Among 13 crystals that contain phosphorus, one with a volume per atom of 15.983 Å³ is sought. The tolerance is 0.400 Å³. Candidates are calculated one after the other with MACE-MPA-0 in MACE 0.3.16.

Each candidate's mean atomic mass is given in the following table.

| candidate | structure | mean atomic mass (u) |
|---|---|---|
| Al2Ga4Sb2PN3 | Pm | 54.11 |
| Ga3Sb2P | C222_1 | 80.61 |
| Al2GaIn3As4P2 | C2 | 69.15 |
| Ga3InSbAs2P | Pmm2 | 78.32 |
| Ga6AsP5 | P3m1 | 54.01 |
| Al4GaP5 | R3m | 33.25 |
| Mn2AsP | Pmn2_1 | 53.94 |
| GaInAsP | I-4m2 | 72.61 |
| In2AsP | P-4m2 | 83.88 |
| Li16TaNbP8O | R3 | 24.03 |
| NaTi2PC | P4mm | 32.34 |
| AsP4 | I4/mmm | 39.76 |
| CdNiPCl | I-4m2 | 59.38 |

Earlier results for crystals that contain phosphorus show a trend. Those with a higher mean atomic mass mostly have a larger volume per atom. This guides the choice. The rule applies only to crystals that contain phosphorus. The search starts with Ga3Sb2P. The result is 26.308 Å³. That is too high. The next candidate has a lower mean atomic mass. It is Al4GaP5, with a mean atomic mass of 33.25 u. It gives 20.735 Å³. The result is above the target. So a crystal with a lower mean atomic mass comes next: Li16TaNbP8O, at 24.03 u. It yields 15.972 Å³. It matches the target of 15.983 Å³. The search stops after three runs.